**Selecting from indium-doped crystals by substitution energy**

The task is to find which of 13 indium-doped crystals has a substitution energy of -1.53 eV, within 0.20 eV. The substitution energy is calculated for one candidate at a time, with PBEsol in VASP 6.6.1.

The change in volume per atom of each candidate is known from earlier calculations. The table lists these values.

```
candidate,crystal structure,defect,change in volume (%)
TiMoN2,P3m1,"In-doped, cell of 32 atoms",2.0
Al2AsP,R3m,"In-doped, cell of 28 atoms",1.5
PbTiO3,P4mm,"In-doped, cell of 30 atoms",6.7
Si5GeSnC5,P3m1,"In-doped, cell of 36 atoms",2.9
CoSnO2,R-3m,"In-doped, cell of 28 atoms",-0.4
Ag5Pb2O6,P-31m,"In-doped, cell of 26 atoms",-2.3
Al2CdSnO6,P-3m1,"In-doped, cell of 40 atoms",-2.6
ZnAl,WC type,"In-doped, cell of 36 atoms",1.6
Cs2PtBr6,Fm-3m,"In-doped, cell of 36 atoms",-0.1
Zn6SeS5,P3m1,"In-doped, cell of 36 atoms",2.7
TaSiC2,P3m1,"In-doped, cell of 48 atoms",0.5
Mg2ZnCdO4,Amm2,"In-doped, cell of 32 atoms",2.4
SrAl4,I4/mmm,"In-doped, cell of 25 atoms",1.4
```

Among indium-doped crystals, a larger change in volume per atom mostly goes with a higher substitution energy. The search uses this to pick candidates.

A first calculation for In-doped Mg2ZnCdO4 yields a substitution energy of 0.40 eV. The target is lower than this. A smaller change in volume per atom is needed. In-doped Cs2PtBr6, with -0.1 %, yields -1.01 eV. The straight line through the last two results points to a change in volume per atom of about -1.0 %. The next candidate is In-doped CoSnO2, at -0.4 %. Its value is -0.29 eV. The value for In-doped CoSnO2 moved away from the target. This shows that the change in volume per atom is only part of the picture. The search proceeds. As the last value lies above the target, In-doped Ag5Pb2O6, with a smaller change in volume per atom of -2.3 %, follows. It yields -1.46 eV. The tolerance is met. The search ends after four runs.